Looking for the share of Ca replaced by Mg that gives Ca3WO6 (P2_1/c) a lattice parameter a of 5.324 Å (within 0.020 Å). Using MACE-MPA-0 in MACE. Settings are limited to 0, 33.3, 66.7, 83.3 and 100 %. Other values cannot be run.

Started at 100 %. Result: 5.202 Å. The first run used the setting at one end of the range. Its value was too low. Only settings on one side are left, so 66.7 % is next. It gives 5.452 Å. By a straight line through the last two points, the target lies at about 84 %. The run at 83.3 %, the closest setting available, gives 5.324 Å. This is within the tolerance of the target. The search ends.